The search covers 12 films that contain antimony. Target: an electron affinity of 3.888 eV, tolerance 0.050 eV. Each candidate is calculated separately with PBEsol in SIESTA 5.4.2. Structures: relaxed in advance with PBE, not with the method used for these values.

Band gap for each candidate, from earlier calculations:

| candidate | crystal structure | film | band gap (eV) |
|---|---|---|---|
| ZnSiSb2(11-20) | R3m | 4.3 Å | 0.704 |
| AlGa4SbAs4(100) | Imm2 | 8.3 Å | 0.847 |
| Al2Ga3SbAs4(010) | Imm2 | 8.3 Å | 0.840 |
| Ga3SbAsP(11-20) | P3m1 | 4.1 Å | 1.492 |
| LaSbTe(100) | P4/nmm | 8.8 Å | 0.180 |
| Al4Ga2Sb3As3(100) | – | 8 Å, Sb at the surface | 0.588 |
| AlIn4SbP4(010) | Cm | 4.2 Å | 1.765 |
| Al3InSb2P2(010) | Cm | 6.3 Å | 0.302 |
| GaInSbP(11-20) | R3m | 6.4 Å | 0.210 |
| Al6Sb2AsP3(100) | C2 | 6.1 Å | 0.349 |
| In5SbAsP3(11-20) | R3m | 8.7 Å | 1.025 |
| AuGe2SbTe5(11-20) | P3m1 | 4.3 Å | 0.277 |

Earlier results for films that contain antimony show that a larger band gap mostly goes with a smaller electron affinity. This guides the choice among films that contain antimony.

Candidate 1: Al6Sb2AsP3(100). Result: 4.874 eV.

Since the value exceeds the target, Ga3SbAsP(11-20) is chosen next for its larger band gap of 1.492 eV. Result: 3.646 eV.

The last value is too low. Moving to a smaller band gap, the next candidate is In5SbAsP3(11-20), with 1.025 eV. It gives 3.921 eV.

This crystal satisfies the requirement, so no further candidates are checked. Total: three runs.